Target: a strain normal to the plane of −0.4 % for TiS3 (P2_1/m), within 0.1 %. I vary the biaxial strain in the (001) plane and calculate with PET-MAD-S 1.6+D3(BJ), using UPET. I can only run the calculation at -1.5, -0.75, +0.75 and +1.5 %.

First run, at +1.5 %: −0.7 %.

I need to correct a value that is too low. Given that a crystal that is stretched in a plane usually gets thinner across it, the setting to try is −0.75 %. It yields 0.4 %.

A linear estimate gives about +0.89 %. I take +0.75 %, the nearest setting, and get −0.4 %.

That is within the tolerance, so I stop here.